# Finding the biaxial strain in the (100) plane that gives a target volume per atom for NiPdSiGe (Pmn2_1)

The aim is the biaxial strain in the (100) plane at which NiPdSiGe (Pmn2_1) has a volume per atom of 14.671 Å³ (tolerance 0.005 Å³). Runs were done with revPBE in the unnamed code. Only -1, -0.5, 0, +0.5 and +1 % can be run, and nothing in between.

At 0 % the result is 14.683 Å³.

Current result: too high. Stretching a crystal usually gives it more volume, so the correction points one way, and -0.5 % is the next run. It gives 14.656 Å³. The target of 14.671 Å³ falls between the results for -0.5 % and 0 %, which are adjacent settings, and both miss it by more than the tolerance. Best available: 0 %, giving 14.683 Å³. A straight line between the two reaches the target near -0.22 %.